The task was to determine the strain along [0001] under uniaxial stress that brings the minimum direct gap of AlGaIn2O6 (P-6m2) to 3.73 eV within 0.01 eV. I used HSE06@PBE in GPAW 26.7.0 for this. All structures had first been relaxed with PBEsol, and the calculations were made on those. As it stands, we can compute results at 0, +0.75, +1.5 and +2.25 % and at no other settings.

The calculation at 0 %, the first of the series, gave 3.77 eV. With the extreme setting of the first run giving too high a result, every remaining candidate lay on a single side of it. Of these, +1.5 % was tried next, and the calculation returned 3.70 eV. A linear estimate from the last two runs places the target at about +0.86 %. I ran the nearest available setting, +0.75 %, and obtained 3.73 eV. With this result the target is met within the tolerance, after three runs.